# Finding a wanted elastic constant C33 among crystals of four elements

The question is which of 9 crystals of four elements has an elastic constant C33 of 178.01 GPa, within 20.00 GPa. I calculated the elastic constant C33 for one candidate at a time, with MACE-MPA-0 in MACE 0.3.16.

Here is the volume per atom of each candidate, taken from earlier calculations.

| candidate | structure | volume per atom (Å³) |
|---|---|---|
| ZnIn2GeO6 | P-6m2 | 12.50 |
| Sc2TiBiO6 | R3 | 12.74 |
| HfTiCN | P-6m2 | 11.15 |
| TaNb4VN6 | P-6 | 11.16 |
| NbPbAsO6 | P312 | 14.34 |
| HfTaNb2C4 | P-6m2 | 13.38 |
| Nb4MoC2N3 | P-6m2 | 10.95 |
| Zr2InBiTe2 | P-4m2 | 25.35 |
| InCoNi2Sb | P3m1 | 15.72 |

The choice was guided by earlier results for crystals of four elements. In those, a larger volume per atom mostly came with a lower elastic constant C33. The first candidate is HfTaNb2C4. Its elastic constant C33 comes out as 514.65 GPa. That is too high. So the next candidate has a larger volume per atom: Zr2InBiTe2, at 25.35 Å³. It gives 161.43 GPa. That settles it, after two runs in total.